Cd3Hg2Te3Se2 (R3m): adjusting biaxial strain in the (001) plane to reach a given volume per atom

Target: a volume per atom of 32.5 Å³ for Cd3Hg2Te3Se2 (R3m), to within 0.1 Å³, by varying the biaxial strain in the (001) plane. Calculations were done with r2SCAN in VASP 6.6.1. Calculations can only be run at the following settings: -0.8, 0, +0.8 and +1.6 %.

At 0 % the result is 32.8 Å³.

The current value is too high. As stretching a crystal usually gives it more volume, -0.8 % is the sensible next step, and it gives 32.5 Å³. Close enough to 32.5 Å³, so the search is complete.